The question is at which pressure the band gap of Sc2AlInO6 (R3) reaches 5.52 eV, within 0.01 eV. We answer it with HSE03 calculations in the unnamed plane-wave code. Before these calculations, the structures had been relaxed with r2SCAN. Only 0, 2, 4 and 6 GPa are possible settings for a run here.

The first run, at 0 GPa, gives 5.28 eV. The first run used a setting at the end of the range. Its result was too low. Only settings on one side remain. The next run uses 2 GPa. It gives 5.36 eV. A linear estimate through the last two runs points to about 6.0 GPa. We run the nearest setting, 6 GPa, and obtain 5.52 eV. The result matches 5.52 eV within the tolerance, which ends the search after three runs.